Using PBEsol in Quantum ESPRESSO, we search for the strain along [11-20] under uniaxial stress that gives ZrSiC2 (P3m1) a Debye temperature of 488.95 K, within 0.70 K. At settings other than -1.2, 0, +1.2 and +2.4 %, no runs could be done.

The search begins at −1.2 %, and the result there is 471.54 K. With the first run at the limit of the range and its value too low, only the settings on the far side were left to try. 0 % came next and gave 481.22 K. A straight line through the last two runs reaches the target at about +1.0 %. The nearest available setting is +1.2 %, which gives 487.09 K. Going in the same direction, the next run is at +2.4 %, since the last step was not large enough. The result is 490.60 K. No available setting meets the target. The results for +1.2 % and +2.4 % enclose 488.95 K, yet both lie outside the tolerance. Of these, +2.4 % comes closest with 490.60 K. Interpolating in a straight line gives about +1.8 % for the setting that would match.